Tuning the band gap of KNbO3 (R3m) by shear strain between [11-20] and [1-100]

To establish the shear strain between [11-20] and [1-100] at which the band gap of KNbO3 (R3m) equaled 1.92 eV to within 0.02 eV, a series of optB86b-vdW calculations was run in VASP 6.6.1. Only the settings 0, +1.5, +3 and +4.5 % were available for the calculations.

A first calculation was performed at 0 % and yielded 2.05 eV. With the first result too high at an end of the available range, all remaining candidates lay on a single side. +1.5 % was tried next and gave 1.98 eV.

A linear estimate based on the last two runs gave about +2.8 %, and the next calculation was made at the nearest setting, +3 %. It gave 1.88 eV. The search ended without a match. The neighbouring settings +1.5 % and +3 % bracketed the target of 1.92 eV, yet both results were outside the tolerance. +3 % came closest, at 1.88 eV, and a straight line between the two results reached the target at roughly +2.4 %.